Using SIESTA 5.4.2 at the PBE level, we looked for a crystal among 12 crystals that contain gold whose bulk modulus is 80 GPa, within 3 GPa, one calculation at a time. The formation energy of each candidate is already known from earlier calculations:

| candidate | structure | formation energy (eV/atom) |
|---|---|---|
| YAlAu | half-Heusler | −0.582 |
| Al5Ga3Au4 | P-43m | −0.305 |
| MgAu3 | Cu3Au type | −0.390 |
| KAuO2 | P2_1/c | −0.781 |
| CaAuAs | P6_3/mmc | −0.870 |
| GaAuSe2 | R3m | −0.182 |
| K2AgAuO4 | P-1 | −0.749 |
| La2ZnAu | P4/mmm | −0.479 |
| NiCu2AuSn4 | P3m1 | −0.032 |
| Li3AuI4 | I4/mmm | −1.002 |
| ZnAu3 | Cu3Au type | −0.141 |
| AlAu3 | Cu3Au type | −0.190 |

For crystals that contain gold, earlier results show that a higher formation energy mostly goes with a higher bulk modulus. The choice of candidate follows this.

1. The first candidate is MgAu3, with a bulk modulus of 111 GPa.
2. Above the target, hence a lower formation energy: K2AgAuO4, with −0.749 eV/atom, gives 60 GPa.
3. The last two results, taken on a straight line, point to a formation energy near −0.608 eV/atom. Next is YAlAu, closest at −0.582 eV/atom. It gives 80 GPa.

That identifies the crystal sought, and no further candidates are needed.